At which biaxial strain in the (001) plane does GaAlSb2 (Cm) have a strain normal to the plane of -1.287 %, within 0.200 %? Calculations with PET-OMAD-S in UPET 0.3.1 provide the answer. Runs exist for -2, -1, +1 and +2 % and for no other settings, so the question has to be answered on this grid.

Our first run is at -1 %. It gives 0.970 %. Our current result is too high. We know from physics that a crystal that is stretched in a plane usually gets thinner across it. This points to +2 % as the next setting, and the calculation gives -1.713 %. Since the results at -1 % and +2 % bracket the target, we choose +1 %, which lies between them, and obtain -0.842 %. The search therefore ends without a setting that reaches the target within the tolerance. The results for +1 % and +2 %, which sit next to each other in the range, bracket the target of -1.287 %, but both lie outside the tolerance. The best we can report is +2 %, with -1.713 %, and a linear interpolation places the target at roughly +1.5 %.